At which strain along [001] under uniaxial stress does the mean nearest-neighbour distance of Ti2V2Mn2FeCo (P4mm) reach 2.4674 Å, within 0.0006 Å? Calculations with PBEsol in VASP can answer this. Runs were possible at a fixed set of settings only. These were -2, -1, 0, +1 and +2 %.

At 0 %, the calculation gives 2.4705 Å.

The current value is too high. Here the physics helps, since stretching a crystal usually moves its atoms apart. The next setting is therefore -1 %. It gives 2.4674 Å.

That is within the tolerance, and the search ends.